Which of 12 crystals of three elements has a refractive index of 1.67, to within 0.03? The refractive index is calculated for one candidate after another with PBE in the unnamed plane-wave code. As input, the calculations used structures previously relaxed with PBEsol. Listed here is band gap for the candidates, as found in earlier calculations.

```
candidate	structure	band gap (eV)
MgSnO3	R-3	2.81
ZrHfO4	I4_1/a	4.30
Si3GeO8	C2/m	3.90
MgGeO3	R-3	4.00
TiSi2O6	C2	4.31
MgTiO3	R-3	3.64
HfTiO4	I4_1/a	3.26
Li2SO4	Fddd	6.28
Na6S5O	P31m	0.96
Na2CO3	C2/m	4.10
Na2SO4	Fddd	5.21
Ag2SO4	Fddd	1.20
```

Guiding the choice is a rule from earlier results for crystals of three elements: as band gap rises, refractive index mostly falls.

A first calculation on Ag2SO4 yields 1.93. Since the result is above the target, MgSnO3 is chosen next for its larger band gap of 2.81 eV. Its result is 1.97. That is further from the target than before, so the band gap of MgSnO3 did not predict it well. The search continues. Since the result is above the target, TiSi2O6 is chosen next for its larger band gap of 4.31 eV. Its result is 1.69. With this result the crystal that was looked for has been found.